For PbS (rock salt), which biaxial strain in the (111) plane gives a mean nearest-neighbour distance of 2.972 Å, within 0.002 Å? Each run is an r2SCAN calculation in VASP. The set of possible settings is fixed. It consists of -1.5, 0, +1.5 and +3 %.

A first calculation at 0 % yields 2.987 Å. Because stretching a crystal usually moves its atoms apart and the current value is too high, the next setting to try is −1.5 %. This yields 2.973 Å. That meets the tolerance, and the search stops after two runs.